**A target change in volume per atom among cadmium-doped crystals**

We search 12 cadmium-doped crystals for a change in volume per atom of 0.75 %, within 0.10 %, running r2SCAN in the unnamed plane-wave code for one candidate at a time. The candidates and their distance to the site's neighbours, as found in earlier calculations, are these:

| candidate | crystal structure | defect | mean distance to neighbours (Å) |
|---|---|---|---|
| InHgAsSe | R3m | Cd-doped, cell of 28 atoms | 2.63 |
| ZnAgPt2 | P4/mmm | Cd-doped, cell of 32 atoms | 2.80 |
| Al5W | P6_322 | Cd-doped, cell of 36 atoms | 2.82 |
| Y2ZnNiO6 | R-3 | Cd-doped, cell of 40 atoms | 2.21 |
| ScInSi2O7 | C2 | Cd-doped, cell of 44 atoms | 2.32 |
| Ca2SnO4 | Pbam | Cd-doped, cell of 28 atoms | 2.22 |
| CaAl2 | cubic Laves | Cd-doped, cell of 48 atoms | 2.87 |
| MgCu2GeTe4 | I-42m | Cd-doped, cell of 32 atoms | 2.81 |
| CrFeO3 | R-3 | Cd-doped, cell of 40 atoms | 2.12 |
| AlBN2 | Pmc2_1 | Cd-doped, cell of 32 atoms | 2.10 |
| TiAg | P4/nmm | Cd-doped, cell of 32 atoms | 2.94 |
| LaAg2 | Imma | Cd-doped, cell of 24 atoms | 3.18 |

Earlier results for cadmium-doped crystals show that those with a larger distance to the site's neighbours mostly have a smaller change in volume per atom. We use this to guide the choice.

For Cd-doped AlBN2, the first crystal calculated, the change in volume per atom is 2.75 %. The last value is too high. A larger distance to the site's neighbours points to Cd-doped InHgAsSe, at 2.63 Å, which gives -0.23 %. Because the result is too low, Cd-doped ScInSi2O7 is calculated next. Its distance to the site's neighbours of 2.32 Å is smaller, and it yields 0.81 %. The value is within the tolerance, so the search ends with this crystal after three runs.